We look for the strain along [0001] under uniaxial stress at which TaWCN (R3m) has a transverse strain of 0.845 %, within 0.080 %, using PBEsol calculations in VASP. Calculations are available only at the following settings: -3, -1.5, +1.5 and +3 %.

The search begins at −1.5 %, with a result of 0.435 %.
So far the result is too low. It is known that a crystal that is stretched in one direction usually shrinks across it. The search therefore continues with −3 % and obtains 0.882 %.
That falls within the tolerance, which ends the search. It took two runs in total.